Among 13 crystals that contain cobalt, which one reaches a density of states near the Fermi level of 0.27 states/eV per atom, within 0.04 states/eV per atom? Calculations with PBE in GPAW go through them one at a time. From previous calculations, the mean nearest-neighbour distance of every candidate is known. The table lists them.

| candidate | structure | mean nearest-neighbour distance (Å) |
|---|---|---|
| CoNi2Sn | F-43m | 2.5709 |
| CoMoSi4 | P4/mmm | 2.4092 |
| TiAl2CoNi2 | P3m1 | 2.5106 |
| Al3CoNiRu | P4mm | 2.5217 |
| CoPtSiGe | Pmc2_1 | 2.3340 |
| LiCoAs | P4/nmm | 2.4676 |
| CoCu | CsCl type | 2.4619 |
| Al2CoMo | P4/mmm | 2.5352 |
| CoPtSi2 | Pmn2_1 | 2.3449 |
| TiCo2PtSi4 | Pm | 2.3534 |
| Al4CoNi3 | R3 | 2.4113 |
| CoNiSi4 | R-3m | 2.3165 |
| ScCo4Si | P-6m2 | 2.4359 |

In earlier results for crystals that contain cobalt, a higher density of states near the Fermi level mostly came with a larger mean nearest-neighbour distance, so the mean nearest-neighbour distance serves as a guide.

We start with CoNiSi4. Its density of states near the Fermi level comes out at 0.19 states/eV per atom. Too low, so the next pick has a larger mean nearest-neighbour distance. That is CoPtSiGe, at 2.3340 Å, and it comes out at 0.25 states/eV per atom. This is the crystal we were looking for, found after two runs.